## Finding the biaxial strain in its plane at which MoTeSe (single layer) has the desired band gap

Calculations with PBE, run in FLEUR MaX-R8.1, are used to find the biaxial strain in its plane that gives MoTeSe (single layer) a band gap of 1.310 eV within 0.020 eV. The crystal structures had been relaxed beforehand with a different method, PBEsol. Only the settings 0, +1, +2 and +3 % are available for runs.

The search begins at 0 %, with a result of 1.398 eV.

The first value, obtained at the extreme setting, exceeds the target. Only one side is left open, and the next run, with +1 %, gives 1.312 eV.

This value meets the tolerance, and no further runs are needed.